### Tuning the transverse strain of Sb (R-3m) by strain along [11-20] under uniaxial stress

At which strain along [11-20] under uniaxial stress does Sb (R-3m) have a transverse strain of 0.7 %? Tolerance 0.1 %. Runs use PET-OMAD-S in UPET 0.3.1. The available settings are -2, -1, +1 and +2 %. Nothing in between can be run.

Initial setting +2 %. Got −0.6 %. So far the value is too low. We know that a crystal that is stretched in one direction usually shrinks across it. That points to +1 %, which gives −0.3 %.

A line through the last two points hits the target near −2.3 %. Closest option is −2 %. Got 0.7 %. Close enough to 0.7 %. Search done after three runs.